Sought among 11 crystals of space group P-43m: an effective electron mass of 0.25 mₑ, within 0.02 mₑ. Candidates are calculated one at a time with r2SCAN in VASP. Known minimum direct gaps of the candidates, taken from earlier calculations, are listed below.

```
candidate,minimum direct gap (eV)
Ca4Cl5F3,5.782
Al4AsP3,1.620
Sn3As4,0.847
Sr4Cl5F3,5.802
Si3P4,0.735
NaSrIn3P4,0.640
ScAl3N4,4.186
Al4As3P,1.693
Mg4Cl5F3,4.286
Cd4TeS3,1.121
Al4Sb3P,1.256
```

Previous results for crystals of space group P-43m mostly pair a larger minimum direct gap with a larger effective electron mass, and candidates are chosen accordingly.

NaSrIn3P4 first. Its effective electron mass comes out as 0.08 mₑ. Since the result falls short, the next pick has a larger minimum direct gap: Al4As3P at 1.693 eV, yielding 0.30 mₑ. A straight line through the last two results puts the target at a minimum direct gap of about 1.454 eV. Nearest among those left is Al4AsP3 (1.620 eV), giving 0.30 mₑ. Above the target, so a smaller minimum direct gap is tried next. Cd4TeS3, at 1.121 eV, gives 0.13 mₑ. A straight line through the last two results gives a minimum direct gap of about 1.473 eV. The nearest candidate left, Al4Sb3P with 1.256 eV, gives 0.21 mₑ. After five runs, the search stops without a result. Its rule and the values found so far call for a minimum direct gap between 1.256 eV and 1.620 eV, and no candidate left to try lies in that range. The closest value, 0.21 mₑ, belongs to Al4Sb3P.